The aim here is to find the biaxial strain in the (001) plane for which Al4Sb3P (P-43m) has a band gap of 0.888 eV, within 0.010 eV, using PBE calculations in SIESTA. Prior to these calculations, the structures were relaxed with PBEsol. Runs are limited to -3, -2, -1 and 0 %, and no intermediate settings are available.

A first calculation is made at 0 % and gives 0.932 eV. At the extreme setting used first, the value was too high. Settings on one side are therefore the only ones left, and -1 % was tried next. It gave 0.885 eV. This lies within the tolerance, and the search is complete after two runs in total. An interpolation between the runs places the exact value of 0.888 eV at about -0.94 %.